The task is to pick out, from 12 crystals that contain selenium, a crystal whose band gap is 0.4 eV within 0.1 eV. Candidates are run one after another with MS2 in GPAW. Structures were relaxed beforehand with PBEsol.

The mean atomic mass of each candidate is already known:

```
candidate,structure,mean atomic mass (u)
Mg6TeSeS4,P3,40.1
Cd2SeS,R3m,84.0
MgSnSe2,R-3m,75.2
Hg2SeS,P-4m2,128.1
LiAsSe2,Cm,60.0
NaLiSe2,P-6m2,47.0
ZnBeTeSe,R3m,70.2
In2Cu2SeS3,C2,66.5
Zn3Sn2Te4Se,Cm,102.3
GaIn3Te2Se2,C2,103.4
CdHgTeSe,R3m,129.9
RbBSe3,P2_1/c,66.6
```

Earlier results for crystals that contain selenium show that those with a higher mean atomic mass mostly have a smaller band gap. Used this to choose the next candidate.

1. Began with NaLiSe2 and got 0.9 eV.
2. Too high, so next a crystal with a higher mean atomic mass: LiAsSe2 (mean atomic mass 60.0 u), which gives 0.5 eV.

This crystal meets the target of 0.4 eV. Search ended after two runs.